### Tuning the mean nearest-neighbour distance of Sb2TeSe2 (single layer) by changing the biaxial strain in its plane

Using PBE in VASP 6.6.1, we will search for the biaxial strain in its plane at which the mean nearest-neighbour distance of Sb2TeSe2 (single layer) comes to 2.960 Å, allowing a deviation of 0.002 Å. You cannot pick any value you like here. Runs are possible at 0, +1.5, +3 and +4.5 %, and at no other settings.

The first calculation, at 0 %, gives 2.930 Å.

So far the value is too low. Since stretching a crystal usually moves its atoms apart, the next setting should lie on the side this points to, so we try +3 %. It gives 2.959 Å.

That is within the tolerance of the target, so the search is finished.